Target: an elastic constant C11 of 351 GPa (within 2 GPa) for RuSe2 (Pa-3). The pressure is varied and each setting is calculated with PET-OMAD-S in UPET. The entries for this crystal cover 0, 1.5, 3, 4.5 and 6 GPa and no other settings.

The search begins at 0 GPa with a result of 314 GPa. A value below the target at the end of the range leaves only one direction open. The run with 1.5 GPa comes next and gives 327 GPa. A straight line through the last two runs reaches the target at about 4.3 GPa. The nearest available setting, 4.5 GPa, gives 350 GPa. With this run the target of 351 GPa is reached within the tolerance, after three runs in all.

Below is a list of all runs, in the order in which they were made.

```
pressure (GPa)  C11 (GPa)
0                     314
1.5                   327
4.5                   350
```